## Looking through crystals that contain lead for a target maximum zone-centre phonon frequency without LO shift

Using PET-OMat-S in UPET, we search 8 crystals that contain lead for one with a maximum zone-centre phonon frequency without LO shift of 181.30 cm⁻¹, allowing a deviation of 30.00 cm⁻¹. Candidates are calculated one at a time.

The bulk modulus of each candidate is known from earlier calculations and is listed below.

```
candidate	structure	bulk modulus (GPa)
Mg10ZnPb	P-62m	34.2
ZnPbTe2	R-3m	44.7
Si6PbC7	I-4m2	185.2
Cu3Pb	R-3m	89.0
Ge2Pb3Se5	R-3m	48.0
Si4PbC5	Cm	176.7
Sn6Pb2Te2Se5S	Pm	19.1
LaNi2PbS6	Fm-3m	85.8
```

Earlier results for crystals that contain lead show that those with a higher bulk modulus mostly have a higher maximum zone-centre phonon frequency without LO shift. We use this to guide the choice of the next candidate. For LaNi2PbS6, the first candidate, the calculated maximum zone-centre phonon frequency without LO shift is 368.56 cm⁻¹. Since the result is above the target, we look for a lower bulk modulus. Ge2Pb3Se5, at 48.0 GPa, gives 166.48 cm⁻¹. With a result this close to 181.30 cm⁻¹, this crystal is the answer, found after two runs.